Searching crystals of space group P-6m2 for a chosen band gap

Here we have 12 crystals of space group P-6m2. We want one whose band gap is 1.014 eV, give or take 0.100 eV. The runs use HSE06 in VASP, one candidate at a time. The structures used here come from an earlier relaxation with r2SCAN. The table gives the known mean atomic mass of each candidate.

| candidate | mean atomic mass (u) |
|---|---|
| GaInN2 | 53.14 |
| In2CuSnO6 | 50.79 |
| La2HSeSF | 68.14 |
| HfIn2CdO6 | 61.65 |
| ScGaIn2O6 | 44.03 |
| ScAlN2 | 24.99 |
| YGaIn2O6 | 48.43 |
| Sc2AlBiO6 | 42.19 |
| ZnIn2SnO6 | 50.97 |
| ZrSiO4 | 30.55 |
| LuAuSi | 133.34 |
| La2BeSb2Se | 101.55 |

Earlier results hold a useful hint for crystals of space group P-6m2. Those with a higher mean atomic mass tend to have a smaller band gap. So the mean atomic mass guides the search. The search begins with HfIn2CdO6, which gives 0.000 eV. Too low. We need a lower mean atomic mass, so we take ScGaIn2O6 (44.03 u). It gives 3.541 eV. The straight line through the last two results reaches the target at a mean atomic mass of about 56.60 u, and GaInN2 (53.14 u) is closest among those left. It gives 1.011 eV. This is the crystal we want. It took three runs to find it.